The goal is a change in volume per atom of 2.086 %, within 0.200 %. The candidates are 9 point defects in crystals that contain cobalt. We calculate them one after the other with rSCAN, using GPAW 26.7.0.

For each candidate, the distance to the site's neighbours is known from earlier work. Here are the values.

| candidate | crystal structure | defect | mean distance to neighbours (Å) |
|---|---|---|---|
| ScCo3B2 | P6/mmm | 25% C | 1.976 |
| MnCo2 | CdI2 type | Ni-doped, cell of 27 atoms | 2.437 |
| Co3S4 | Fd-3m | 12.5% Te | 2.462 |
| CoSi | R3 | 25% Fe, +1.6% biaxial strain in the (111) plane | 2.525 |
| Co2PdPtSi2 | P-4m2 | 25% Cu | 2.378 |
| CoCu5 | P-3m1 | 20% Pd | 2.624 |
| VCoSi | half-Heusler | 25% Ti | 2.400 |
| Co4SiGe3 | R3 | 25% Zn, +1% biaxial strain in the (0001) plane | 2.660 |
| CoP3 | Im-3 | Ir-doped, cell of 32 atoms | 2.320 |

Which candidate comes next? For point defects in crystals that contain cobalt, earlier results help. A larger distance to the site's neighbours there mostly means a larger change in volume per atom.

We start with ScCo3B2 with 25% C. Its change in volume per atom comes out as -1.265 %. The result is too low. Next comes a crystal with a larger distance to the site's neighbours. We take Ir-doped CoP3 (2.320 Å) and get 1.990 %. So this crystal is the one we wanted. We stop.